# Searching crystals with the cubic perovskite structure for a chosen bulk modulus

We look for a crystal among 9 crystals with the cubic perovskite structure whose bulk modulus is 182.41 GPa, within 5.00 GPa. The bulk modulus is calculated with PW91, using SIESTA, for one candidate after the other.

From earlier calculations, the candidates have the following values of mean nearest-neighbour distance.

```
candidate  mean nearest-neighbour distance (Å)
SrTiO3                                   2.129
BaTiO3                                   2.176
HfPbO3                                   2.250
SnPbO3                                   2.249
PbZrO3                                   2.265
PbTiO3                                   2.146
CsHgF3                                   2.515
CaTiO3                                   2.100
CsCaF3                                   2.472
```

For crystals with the cubic perovskite structure, a larger mean nearest-neighbour distance has mostly gone together with a lower bulk modulus in earlier results, and this helps us decide which candidate to try. We begin with SrTiO3. Its bulk modulus comes out as 172.76 GPa. The value lies below the target. We therefore choose a crystal with a smaller mean nearest-neighbour distance, namely CaTiO3 (2.100 Å), which gives 185.52 GPa. This crystal is the one we were looking for, so the search ends after two runs.